The task is to find the biaxial strain in the (0001) plane that brings the mean nearest-neighbour distance of MoN (P6_3/mmc) to 2.141 Å within 0.001 Å. To this end, calculations were performed with PET-OMAD-S in UPET. It should be noted that results can be obtained only at -2.4, -1.6, -0.8 and 0 %.

The initial run was made at 0 % and produced 2.146 Å. It is established that stretching a crystal usually moves its atoms apart. Given that the value so far is too high, the next setting to examine is −0.8 %, and its result is 2.141 Å. The tolerance is met, and the search is accordingly closed.